Elastic constant C11 screening across crystals that contain zirconium

Among 9 crystals that contain zirconium, a crystal with an elastic constant C11 of 77.0 GPa ± 10.0 GPa is sought. Candidates are calculated one by one with PET-OMAD-S in UPET.

The candidates and their formation energy, taken from earlier calculations:

```json
[
  {"candidate": "Zr3Hf3WN7", "structure": "I4mm", "formation energy (eV/atom)": -1.659},
  {"candidate": "ZrPtSi", "structure": "half-Heusler", "formation energy (eV/atom)": -1.062},
  {"candidate": "ZrTiMoN3", "structure": "I4mm", "formation energy (eV/atom)": -1.374},
  {"candidate": "ZrWN", "structure": "P4/nmm", "formation energy (eV/atom)": -0.319},
  {"candidate": "Zr3CN", "structure": "R3c", "formation energy (eV/atom)": -1.204},
  {"candidate": "ZrMoTe8", "structure": "P422", "formation energy (eV/atom)": -0.365},
  {"candidate": "CaZrBi2", "structure": "R-3m", "formation energy (eV/atom)": -0.599},
  {"candidate": "ZrSiGeC", "structure": "P3m1", "formation energy (eV/atom)": -0.108},
  {"candidate": "ZrAgTeSe", "structure": "R3m", "formation energy (eV/atom)": -0.612}
]
```

Among crystals that contain zirconium, a higher formation energy mostly goes with a lower elastic constant C11, according to earlier results. The choice of the next candidate follows this trend.

The search begins with ZrAgTeSe, for which the calculated elastic constant C11 is 94.0 GPa. Too high. Moving to a higher formation energy, ZrMoTe8 (-0.365 eV/atom) is calculated next and gives 83.6 GPa. With a deviation from 77.0 GPa inside the tolerance, this crystal is the one sought.